Finding the strain along [010] under uniaxial stress that gives Mg5Zn2O7 (C2/m) a chosen density

For Mg5Zn2O7 (C2/m), we look for the strain along [010] under uniaxial stress that gives a density of 4.52 g/cm³, to within 0.01 g/cm³. Each run is an r2SCAN calculation in the unnamed code. We can carry out runs at 0, +1.5, +3 and +4.5 % and at no other settings.

At 0 %, the starting point, the result is 4.59 g/cm³. So far the value is too high. Physics gives a clear hint here: stretching a crystal usually lowers its density. Following that hint, we move to +1.5 % and obtain 4.56 g/cm³. Drawing a straight line through the last two results, we expect the target at roughly +3.5 %. We run at +3 %, the closest available setting, and obtain 4.52 g/cm³. The search is finished, since this value is close enough to 4.52 g/cm³. It took three runs.

All of these runs are gathered in the table that follows, listed in the order in which they were done.

| strain (%) | density (g/cm³) |
|---|---|
| 0 | 4.59 |
| 1.5 | 4.56 |
| 3 | 4.52 |